# Identification of a crystal with a given band gap among crystals that contain oxygen

The target is a band gap of 4.92 eV, with a tolerance of 0.20 eV, and the candidates are 12 crystals that contain oxygen. Their band gap is calculated individually with SCAN+rVV10 in VASP 6.6.1. The following table lists the candidates together with their formation energy, taken from earlier calculations.

| candidate | formation energy (eV/atom) |
|---|---|
| Ba4CaO5 (I4/m) | -2.9187 |
| GaInO3 (Cmc2_1) | -1.9341 |
| LaInO3 (R-3c) | -2.8724 |
| YGaO3 (R-3c) | -3.0523 |
| NiO (R-3m) | -1.3994 |
| Al2CO (R-3m) | -1.5196 |
| Ca2TiPtO6 (I4/m) | -2.7088 |
| Ag2WO4 (spinel) | -1.3825 |
| LiO (P4_2/mmc) | -1.3003 |
| GaBiSeO6 (P312) | -1.2995 |
| Ti2FeNiO6 (R3) | -2.6457 |
| SiO2 (P6_222) | -3.0983 |

Within crystals that contain oxygen, those with a higher formation energy have in earlier results mostly shown a smaller band gap. The next candidate is chosen with this in mind.

1. Starting with Al2CO, one obtains 1.20 eV.
2. Being below the target, the result points to a crystal with a lower formation energy. For SiO2, with -3.0983 eV/atom, the calculation gives 6.15 eV.
3. A straight line through the two latest results reaches the target at a formation energy near -2.7060 eV/atom. With -2.7088 eV/atom, Ca2TiPtO6 is the nearest remaining candidate and gives 1.40 eV.
4. A linear estimate from the last two results puts the target near a formation energy of -2.9974 eV/atom. The closest remaining candidate is YGaO3, with -3.0523 eV/atom, which yields 4.85 eV.

This crystal is therefore the one sought, and the search ends.